Which of 13 crystals that contain nitrogen had a band gap of 1.363 eV, to within 0.200 eV, was determined by calculating one candidate at a time with SCAN in GPAW. Structural relaxation had been carried out earlier with a different method, PBEsol.

The known values of mean atomic mass for the candidates were:

\begin{tabular}{lrr}
\hline
candidate & structure & mean atomic mass (u) \\
\hline
HfN & rock salt & 96 \\
GaInAsN & Pmm2 & 68 \\
AlN & rock salt & 20 \\
GaCd3N & Pm-3m & 84 \\
NaCNO & R3m & 16 \\
NbN & rock salt & 53 \\
Al3Ga3In2N8 & Pm & 39 \\
AlWN2 & P-3m1 & 60 \\
Sc5GaN6 & P-6m2 & 32 \\
AlBPN & R3m & 21 \\
ScInN2 & P4/mmm & 47 \\
Sc2AlN3 & I4/mmm & 26 \\
Ge3N4 & P6\_3/m & 39 \\
\hline
\end{tabular}

For crystals that contain nitrogen, earlier results showed that the band gap was mostly smaller where the mean atomic mass was higher. The search made use of this.

The search started with GaCd3N, for which the result was 0.000 eV. The value lay below the target. GaInAsN, with a lower mean atomic mass of 68 u, was calculated next and gave 0.000 eV. Since the value was below the target, the search moved to a lower mean atomic mass with NbN, at 53 u, which gave 0.000 eV. A result that low called for a lower mean atomic mass. The next candidate, Sc5GaN6, with a mean atomic mass of 32 u, gave 1.428 eV. This crystal was the one sought, and no further candidates were examined.